Goal: a lattice parameter c of 5.73 Å for Ni4Si3Ge (Pm), within 0.03 Å, by adjusting the share of Ni replaced by Pd. All runs use PET-OMat-S in UPET. In this workflow I am limited to the settings 0, 25, 50, 75 and 100 %.

At 25 %, the first calculation yields 5.86 Å. Since the result is too high and one point does not show the direction, I add a run at 0 %. It yields 5.72 Å.

This result is close enough to the target of 5.73 Å, and I end the search after two runs. Exactly 5.73 Å would lie at about 1.8 %, interpolated between the runs.